# The minimum direct gap of crystals of two elements and a search for a target value

Using SIESTA 5.4.2 with PBEsol+D3, the minimum direct gap is calculated for one candidate at a time, to find which of 14 crystals of two elements has a value of 1.842 eV, within 0.300 eV. The table below lists the formation energy of each candidate, taken from earlier calculations.

\begin{tabular}{lr}
\hline
candidate & formation energy (eV/atom) \\
\hline
RbCl (CsCl type) & -2.31 \\
La2O3 (P-3m1) & -3.61 \\
CdCl2 (R-3m) & -1.25 \\
SnO2 (P6\_422) & -1.09 \\
Al2O3 (R-3) & -3.10 \\
ZnTe (P6\_3mc) & -0.18 \\
CaF2 (fluorite) & -4.30 \\
MgF2 (rutile) & -3.63 \\
InSe (P6\_3/mmc) & -0.52 \\
CaF2 (Pnma) & -4.27 \\
Al2O3 (R3m) & -3.06 \\
Si3N4 (I-43d) & -1.36 \\
SnO2 (rutile) & -1.67 \\
Al2O3 (C2/m) & -3.12 \\
\hline
\end{tabular}

Among crystals of two elements, the minimum direct gap has mostly been found to decrease as the formation energy becomes higher in earlier results, so this helped decide which candidate to try next.

For the first candidate, RbCl, the calculated minimum direct gap is 5.236 eV. The value is too high. The next choice is therefore InSe, which has a higher formation energy of -0.52 eV/atom, and its result is 0.301 eV. A straight line through the two latest results points to a formation energy near -1.08 eV/atom. The remaining candidate closest to this is SnO2 (P6_422) (-1.09 eV/atom). The calculation yields 1.685 eV. With this value inside the tolerance, this crystal is the one that was looked for.